Which of 10 crystals of space group Immm has a maximum zone-centre phonon frequency without LO shift of 724 cm⁻¹, within 20 cm⁻¹? The maximum zone-centre phonon frequency without LO shift is calculated with PBEsol in the unnamed code for one candidate at a time.

Volume per atom from earlier calculations, by candidate:

```
candidate	volume per atom (Å³)
PdW2B2	11.18
Mg2SnSe3	22.62
Y2TaP3O	19.29
AuPd2	15.34
Ti3CN2	9.48
Si3SnO8	8.92
Hf3CN2	11.69
PdRh2	13.84
SrZn2O3	12.18
Zr3CN2	12.11
```

Among crystals of space group Immm, a larger volume per atom mostly goes with a lower maximum zone-centre phonon frequency without LO shift, according to earlier results. The search uses this.

Candidate 1, Hf3CN2: maximum zone-centre phonon frequency without LO shift 617 cm⁻¹. That is too low. Next comes a crystal with a smaller volume per atom: Ti3CN2, at 9.48 Å³. It gives 662 cm⁻¹. Below target. Si3SnO8, whose volume per atom is smaller at 8.92 Å³, gives 911 cm⁻¹. No remaining candidate has a volume per atom between 8.92 Å³ and 9.48 Å³, the range implied by the results so far and by the search rule. The search therefore ends without a match. Closest value: 662 cm⁻¹, for Ti3CN2.